Which of 16 oxygen interstitials has a defect formation energy of −2.10 eV, within 0.20 eV, was determined by calculating the defect formation energy of the candidates one by one with r2SCAN+D3(BJ) in the unnamed code. Earlier calculations provide the maximum shift of a host atom for every candidate. These values are given below.

\begin{tabular}{lrrr}
\hline
candidate & crystal structure & defect & max. shift of a host atom (Å) \\
\hline
TaMo3S8 & Pmm2 & O interstitial, cell of 25 atoms & 0.31 \\
SiGeSn & P3m1 & O interstitial, cell of 25 atoms & 0.53 \\
ZrSiC2 & R3m & O interstitial, cell of 65 atoms & 0.56 \\
AlGa2Te3 & C2/m & O interstitial, cell of 37 atoms & 0.49 \\
La2CuIr4Si3 & P-4m2 & O interstitial, cell of 31 atoms & 0.65 \\
In2Ge2O7 & Fd-3m & O interstitial, cell of 45 atoms & 0.93 \\
Mo2SBr2 & Cmcm & O interstitial, cell of 31 atoms & 1.01 \\
WMoSe2S2 & P3m1 & O interstitial, cell of 37 atoms & 1.65 \\
Hf2Pd & antifluorite & O interstitial, cell of 25 atoms & 0.14 \\
PtSnSe2S2 & P3m1 & O interstitial, cell of 25 atoms & 0.46 \\
Ga3InS4 & P3m1 & O interstitial, cell of 33 atoms & 0.48 \\
Th2SiGeO8 & I-4m2 & O interstitial, cell of 49 atoms & 0.97 \\
YInCdO4 & R3m & O interstitial, cell of 29 atoms & 1.80 \\
GeO2 & P4\_2/mnm & O interstitial, cell of 49 atoms & 0.59 \\
Se & P3\_221 & O interstitial, cell of 28 atoms & 0.46 \\
TiNb2PtS8 & P3m1 & O interstitial, cell of 37 atoms & 0.32 \\
\hline
\end{tabular}

Earlier results for oxygen interstitials show that those with a larger maximum shift of a host atom mostly have a higher defect formation energy. This trend was used to guide the choice of candidates.

Initially, the O interstitial in ZrSiC2 was calculated, and its defect formation energy was found to be −2.76 eV. The result lay below the target. Accordingly, a candidate with a larger maximum shift of a host atom was selected, namely the O interstitial in La2CuIr4Si3 (0.65 Å), which gave −2.25 eV. This crystal matches the target of −2.10 eV within the tolerance and was accordingly taken as the result of the search.